# Share of Hf replaced by Ti as a control on the lattice parameter b of ZrHf3TeSe7 (single layer)

At which share of Hf replaced by Ti does the lattice parameter b of ZrHf3TeSe7 (single layer) reach 13.289 Å, within 0.030 Å? We answer this with MACE-MPA-0 calculations in MACE. Only the settings 0, 33.3, 66.7 and 100 % are available for runs.

Starting at 100 % gives 12.712 Å. The first result, taken at an end of the range, was too low. This leaves only one direction open. Running with 33.3 % gives 13.093 Å. The last step went the right way but not far enough. The next run, at 0 %, gives 13.294 Å. The result lies within the tolerance, and the target of 13.289 Å is met after three runs.